**Elastic constant C13 across crystals of space group P3m1: search for a target value**

The task was to identify, among 12 crystals of space group P3m1, a crystal with an elastic constant C13 of 177.3 GPa ± 3.0 GPa. I calculated candidates one by one using MACE-MPA-0 in MACE 0.3.16.

The volume per atom of each candidate is known from earlier calculations and is listed below.

| candidate | volume per atom (Å³) |
|---|---|
| MgPbS2 | 29.094 |
| AlIn2As2N | 22.487 |
| Cd3HgSeS3 | 27.460 |
| Si5Pb | 23.465 |
| Be3HgSeS3 | 18.010 |
| InAuSb2 | 32.861 |
| MgHg2Te3 | 36.275 |
| Ge5Pb2C | 24.247 |
| CoCuRu | 12.452 |
| ZnSiCS | 14.535 |
| VCrWN3 | 9.030 |
| Al2B2AsPN2 | 12.170 |

For crystals of space group P3m1, earlier results show that a larger volume per atom mostly goes with a lower elastic constant C13, and I choose the next candidate on that basis.

My first calculation was for CoCuRu. It gave 107.7 GPa.

The result is below the target. Next came VCrWN3, with a smaller volume per atom of 9.030 Å³, which gave 178.7 GPa.

This crystal is the one I was looking for.